Searching over the strain along [100] under uniaxial stress for a target mean nearest-neighbour distance in Li5TaO5 (C2/m)

At what strain along [100] under uniaxial stress does the mean nearest-neighbour distance of Li5TaO5 (C2/m) reach 1.955 Å, to within 0.001 Å? We answer this with calculations using rSCAN in VASP. The set of available settings is limited to -1.6, -0.8, 0, +0.8 and +1.6 %.

The first calculation is made at +1.6 % and gives 1.963 Å. At this stage the value is too high. We know that stretching a crystal usually moves its atoms apart, so we move to +0.8 % and obtain 1.960 Å. A straight line through the last two runs reaches the target at about -0.53 %. The nearest available setting is -0.8 %, which gives 1.952 Å. A linear estimate from the last two runs puts the target at about -0.20 %. The nearest setting we can use is 0 %, giving 1.956 Å. This is within the tolerance, so the search stops here.